GaAs (zinc blende): share of Ga replaced by In needed for a chosen lattice parameter a

Target: a lattice parameter a of 6.1959 Å for GaAs (zinc blende), within 0.0200 Å, to be reached by adjusting the share of Ga replaced by In. Runs use SevenNet-0 in SevenNet. We can run at 0, 25, 50, 75 and 100 %, nothing in between.

First run at 75 % gives 6.0840 Å. The result lies below the target, so a second run at 100 % is needed to find the direction. It gives 6.1907 Å. Target reached within the tolerance after two runs, so no further runs are needed.